Finding the pressure at which the density of AlAs (zinc blende) is 3.924 g/cm³, within 0.007 g/cm³, took several LDA calculations in Quantum ESPRESSO, which I describe below. Bear in mind that the calculations can be set up at 0, 1, 2 and 3 GPa and at no other settings.

To begin with I tried 2 GPa, which gave 3.877 g/cm³. The value so far was too low, and since pressure raises the density, the next setting had to lie on the side that corrects this. I chose 3 GPa, which gave 3.922 g/cm³. Since this lies within the tolerance, the search was complete after two runs.